Using PET-MAD-S 1.6 in UPET 0.3.1, we calculate the maximum zone-centre phonon frequency without LO shift of 13 crystals that contain sodium one by one until we find a maximum zone-centre phonon frequency without LO shift of 206.81 cm⁻¹ within 20.00 cm⁻¹.

Before starting, it helps to collect what earlier calculations tell us about the volume per atom of each candidate:

```
candidate   structure  volume per atom (Å³)
NaScBi2Sb2       Amm2                 28.04
NaLiV2O4        P-3m1                  8.77
NaBO2           I-42d                  8.43
NaAuAs       P6_3/mmc                 23.63
Cs2NaBr3        P-3m1                 39.69
NaAuSe       P6_3/mmc                 23.02
NaBi           P4/mmm                 28.32
NaSr2CBr         P4mm                 29.60
NaSnBr2F       P4/mmm                 30.60
Na2PbClF6       Fm-3m                 21.16
NaTlPb2I6      P4/mmm                 49.59
NaCo2AgO4        C2/m                  9.90
Na2AlTlCl6     P4/mmm                 30.06
```

For crystals that contain sodium, earlier results suggest a simple rule: a larger volume per atom usually means a lower maximum zone-centre phonon frequency without LO shift. We let this rule steer the search.

1. For NaLiV2O4, the first crystal we calculate, the maximum zone-centre phonon frequency without LO shift is 746.61 cm⁻¹.
2. The value exceeds the target, so NaSnBr2F, with a larger volume per atom of 30.60 Å³, comes next and gives 154.33 cm⁻¹.
3. From the last two results, a linear estimate gives a volume per atom of about 28.67 Å³. Among the crystals not yet calculated, NaBi is closest with 28.32 Å³. Its result is 165.53 cm⁻¹.
4. With the value too low, the next choice is NaScBi2Sb2, which has a smaller volume per atom of 28.04 Å³ and gives 165.02 cm⁻¹.
5. Here the trend breaks down: NaScBi2Sb2 ends up further from the target. We keep in mind that the volume per atom is only a rough guide and continue. As the value falls short of the target, the next candidate is chosen with a smaller volume per atom. This is NaAuAs (23.63 Å³), which yields 202.94 cm⁻¹.

This is the crystal that meets the target of 206.81 cm⁻¹, so the search is complete.